**Search among crystals of space group Fm-3m that contain oxygen for a target lattice parameter a**

I looked among 13 crystals of space group Fm-3m that contain oxygen for a lattice parameter a of 8.47 Å, within 0.03 Å. The lattice parameter a was calculated for one candidate after another, with r2SCAN in the unnamed plane-wave code. The table below gives the known mean atomic mass of every candidate.

```
candidate  mean atomic mass (u)
LiRePb2O6                  70.4
Ca2MgTeO6                  32.8
Sr2WMoO6                   55.1
KZr2BiO6                   52.7
SrSn2PbO6                  62.8
BaCaHf2O6                  63.0
Ba2LaSbO6                  63.1
Sr2CrMoO6                  41.9
LiOsGe2O6                  43.8
Ba2LiRuO6                  47.9
Sr2TaAlO6                  47.9
Ba2YNbO6                   55.2
Sr2TiFeO6                  37.5
```

I relied on a trend seen in earlier results for crystals of space group Fm-3m that contain oxygen: where the mean atomic mass is higher, the lattice parameter a is mostly larger as well.

1. My first calculation was for Ba2LaSbO6. The result is 8.67 Å.
2. That is too high, so I turned next to a crystal with a lower mean atomic mass: Ba2YNbO6, whose mean atomic mass is 55.2 u. It gives 8.46 Å.

I therefore take this crystal as the answer to the search, after two runs in total.